Adjusting the pressure to set the mean nearest-neighbour distance of GaAs (NiAs type)

The aim was to find the pressure that brings the mean nearest-neighbour distance of GaAs (NiAs type) to 2.582 Å, within a tolerance of 0.005 Å, on the basis of PBEsol calculations carried out in Quantum ESPRESSO. Runs can be carried out only at 0, 4, 8 and 12 GPa, with no intermediate settings.

Starting at 0 GPa, we obtain 2.666 Å. It is known that pressure usually brings the atoms closer together. As the value reached so far is too high, the search moves to the side this points to, where 4 GPa gives 2.626 Å. A straight line through the last two runs reaches the target at about 8.4 GPa. The nearest available setting is 8 GPa, which gives 2.593 Å. Moving in the same direction to 12 GPa, since the last step had not gone far enough, we find 2.566 Å. Between the neighbouring settings 8 GPa and 12 GPa, the result passes through the target of 2.582 Å, yet neither of them lies within the tolerance. The setting 8 GPa comes closest, giving 2.593 Å, and a straight line between the two results reaches the target at about 9.6 GPa.

A full record of these runs, arranged in the order in which they were performed, is given in the table that follows.

```
pressure (GPa)	mean nearest-neighbour distance (Å)
0	2.666
4	2.626
8	2.593
12	2.566
```